At which strain along [11-20] under uniaxial stress does Co3IrSi3Ge (R3) have a volume per atom of 12.068 Å³, within 0.008 Å³? We answer this question with SevenNet-0 calculations in SevenNet 0.13.0. Our runs are limited to the settings 0, +1, +2 and +3 %.

We start at 0 % and obtain 12.015 Å³. The current value is too low, and stretching a crystal usually gives it more volume. The next setting is therefore +2 %. It returns 12.093 Å³. From a linear estimate based on the last two runs, we expect the target near +1.4 %. We run at +1 %, the closest available setting, and obtain 12.053 Å³. Settings +1 % and +2 % sit next to each other, and their results enclose 12.068 Å³. Neither one is close enough, so the search ends without a match. The nearest result comes from +1 % (12.053 Å³). Interpolating linearly between them gives about +1.4 %.